The question is this. At which biaxial strain in the (001) plane does the volume per atom of Al4CoNi3 (P4/mmm) reach 11.69 Å³, within 0.01 Å³? We answer it with calculations using PBEsol in VASP 6.6.1. Only a fixed set of settings can be run: -1.5, -0.75, 0, +0.75 and +1.5 %.

A first calculation at 0 % gives 11.62 Å³. Here the result is too low. Since stretching a crystal usually gives it more volume, we can tell where to look rather than guess. The next run uses +0.75 %, and it yields 11.69 Å³. This is within the tolerance of the target, so the search ends after two runs.